What strain along [100] under uniaxial stress gives Fe2Ni9Pt (Cmmm) a uniaxial stress of -1.795 GPa, within 0.400 GPa? PET-OMat-S calculations in UPET provide the answer. Calculations are available only at -1.6, -0.8, +0.8 and +1.6 %.

The search starts at +0.8 %, which gives 1.845 GPa.

So far the result is too high, and more stretching needs more tensile stress. The search therefore continues with -0.8 %, giving -2.044 GPa. That lies close enough to the target of -1.795 GPa, and the search stops here.